For WSi2 (I4/mmm), the density of states near the Fermi level is to be brought to 0.474 states/eV per atom, within 0.004 states/eV per atom, by choice of thickness of a film with (110) faces. Each run is a calculation with PBEsol in VASP. Only the following settings are available for calculation: 6.8, 9.1, 11.3 and 13.6 Å.

First run: 6.8 Å, result 0.697 states/eV per atom.

The first run lies at a limit of the range, and its result is too high. Only one direction is left. The run at 9.1 Å gives 0.483 states/eV per atom.

The step was in the right direction but too small. At 11.3 Å, further along, the value is 0.473 states/eV per atom.

The tolerance is met, so no further run is needed.